We want the biaxial strain in the (0001) plane at which the basal-plane Drude plasma energy of Sb (R-3m) reaches 2.666 eV, within 0.050 eV. r2SCAN calculations in the unnamed code answer this. PBEsol provides the relaxed structures. The calculations here start from them. Only a fixed set of settings is available: -1, 0, +1 and +2 %.

We start at 0 %. The result is 2.753 eV. The value is too high. One run does not show which way to go, so we try +2 %. It gives 3.152 eV. This moves away from the target. So the next run uses -1 %, in the opposite direction. It yields 2.513 eV. We find no suitable setting. The target of 2.666 eV falls between the results for the neighbouring settings -1 % and 0 %. Both lie outside the tolerance. Of the two, 0 % comes closest with 2.753 eV. Interpolating in a straight line, we estimate the target at about -0.4 %.